## Search among films with (111) faces for a crystal with a set electron affinity

The question addressed is which of 8 films with (111) faces has an electron affinity of 4.32 eV, within 0.10 eV. The electron affinity is calculated one candidate at a time with PBEsol in GPAW. The following table lists the band gap of the candidates, taken from earlier calculations.

```
candidate	crystal structure	film	band gap (eV)
Ge4F(111)	–	13 Å, H-capped, F at the surface	0.2
Rb2PdCl6(111)	Fm-3m	5.7 Å	1.6
SrCl2(111)	fluorite	12.0 Å	5.2
Li2Se(111)	antifluorite	13.7 Å	3.1
Si3Br(111)	–	9 Å, H-capped, Br at the surface	0.8
Cs2GeCl6(111)	Fm-3m	17.7 Å	2.2
Mg2OsH6(111)	Fm-3m	3.8 Å	3.8
CaF2(111)	fluorite	6.3 Å	6.7
```

The selection is guided by a trend seen in earlier results for films with (111) faces: where the band gap is larger, the electron affinity is mostly smaller.

A first calculation was made for Mg2OsH6(111), giving 1.52 eV. Since the result was too low, Si3Br(111) was chosen next for its smaller band gap of 0.8 eV. A value of 4.54 eV was obtained. According to a straight line through the last two results, a band gap of about 1.0 eV is needed. The nearest remaining candidate, Rb2PdCl6(111) (1.6 eV), gave 5.15 eV. Contrary to the rule of thumb, Rb2PdCl6(111) gave a value further from the target, which shows that the band gap does not decide the matter alone. The search was then continued. Since the result was too high, Cs2GeCl6(111) was chosen next for its larger band gap of 2.2 eV. A value of 4.31 eV was obtained. This crystal is therefore taken to be the one sought, and the search is concluded after four runs.